Question: at which share of Te replaced by Bi does the maximum gap near the Fermi level of BeTe (wurtzite) reach 1.94 eV, within 0.10 eV? Calculations with PBE+D3(BJ) in VASP answer it. The crystal structures were relaxed beforehand with PBEsol. Runs are possible only at the following settings: 0, 5.56, 12.5 and 25 %.

At 25 % the first run gives 0.27 eV. With the first run at the edge of the range already too low, the remaining candidates all lie on one side. The next is 5.56 %, with 1.87 eV. This matches the target of 1.94 eV within the tolerance, so the search ends after two runs.